## Search for the share of Ta replaced by V that gives TaB2 (P6/mmm) a target shear modulus

At which share of Ta replaced by V does TaB2 (P6/mmm) have a shear modulus of 227.9 GPa? A deviation of up to 2.0 GPa is accepted. The search uses PBEsol calculations run in VASP. The set of accessible settings is limited to 0, 33.3, 66.7 and 100 %.

The first run is made at 66.7 %. It gives 232.2 GPa.

The value is too high. A single run cannot show the direction. So a second run is made at 100 %, giving 256.0 GPa.

The last step went the wrong way. The next run is at 0 %, on the other side. It gives 211.8 GPa.

The last two results define a straight line. It meets the target near 36 %. The next run is at 33.3 %, the nearest available setting, and gives 221.8 GPa.

The settings 33.3 % and 66.7 % are neighbours in the range. The target of 227.9 GPa lies between their results. Neither result is within the tolerance. The closer one is 66.7 %, with 232.2 GPa. A straight line between the two results reaches the target at about 53 %.